**Screening crystals of space group P3m1 by mean nearest-neighbour distance**

We want a crystal with a mean nearest-neighbour distance of 2.1142 Å, within 0.0200 Å, from a list of 15 crystals of space group P3m1. Method: MACE-MPA-0, program: MACE, one candidate per run. Here is the mean atomic mass for every candidate, known before the search:

```
candidate,mean atomic mass (u)
SrZn2AsP,64.9
CoNiOsSi6,52.9
Al2BiAs,84.5
TaCrWC,107.2
Ta2Mo2CN3,76.0
NbMoN,67.6
AlGa4InAs6,72.5
LaGdSO2,72.0
HfTaCN,96.4
MgCd2CoO4,46.5
TaNb3Cr8,73.0
KLuZnH6,31.7
SrSnO3,50.9
TiVMo2N4,43.3
HfNb4VN6,57.1
```

For crystals of space group P3m1, past results show mean atomic mass and mean nearest-neighbour distance mostly rising together: a higher mean atomic mass, a larger mean nearest-neighbour distance. That steers the search.

We started with Al2BiAs. Its mean nearest-neighbour distance comes out at 2.5646 Å. Since the value exceeds the target, the next candidate is TiVMo2N4, whose mean atomic mass is lower at 43.3 u. Its result is 2.1301 Å. This one fits 2.1142 Å within the tolerance, so the search ends here after two runs.